### Germanium vacancies in crystals that contain nitrogen: selection by defect formation energy

Candidates: 11 germanium vacancies in crystals that contain nitrogen. Target defect formation energy 8.5 eV ± 0.1 eV. One calculation per candidate, PBEsol, the unnamed code. From earlier calculations, outward shift of the neighbours is already available for each candidate:

| candidate | crystal structure | defect | mean outward shift of neighbours (Å) |
|---|---|---|---|
| Si2GeN4 | Pm | Ge vacancy (site 1 of 2), cell of 41 atoms | 0.01 |
| Hf3Ge3N8 | Imm2 | Ge vacancy (5-fold site), cell of 27 atoms | 0.56 |
| SiGe4SnN8 | R3m | Ge vacancy (4-fold site), cell of 27 atoms | 0.12 |
| MgGa2GeN4 | I-4 | Ge vacancy, cell of 39 atoms | 0.36 |
| Si3Ge3N8 | C2 | Ge vacancy (site 2 of 2), cell of 27 atoms | 0.07 |
| Ge3N4 | Fd-3m | Ge vacancy (4-fold site), cell of 27 atoms | 0.28 |
| Ge5SnN8 | Pm | Ge vacancy (site 1 of 5), cell of 27 atoms | −0.09 |
| SiGe5N8 | Pm | Ge vacancy (site 4 of 5), cell of 27 atoms | −0.02 |
| SiGe3Sn2N8 | R3m | Ge vacancy, cell of 27 atoms | 0.15 |
| Si2Ge3SnN8 | Pm | Ge vacancy (site 3 of 3), cell of 27 atoms | 0.00 |
| LiGe2N3 | Cmc2_1 | Ge vacancy, cell of 35 atoms | 0.13 |

Earlier results for germanium vacancies in crystals that contain nitrogen show that a larger outward shift of the neighbours mostly goes with a lower defect formation energy. This guides the choice of candidates here.

1. Began with the Ge vacancy in Si2Ge3SnN8, which gives 9.1 eV.
2. Above target. The next candidate, the Ge vacancy in Si3Ge3N8, has a larger outward shift of the neighbours of 0.07 Å and returns 8.4 eV.

This crystal fits. No further candidates checked.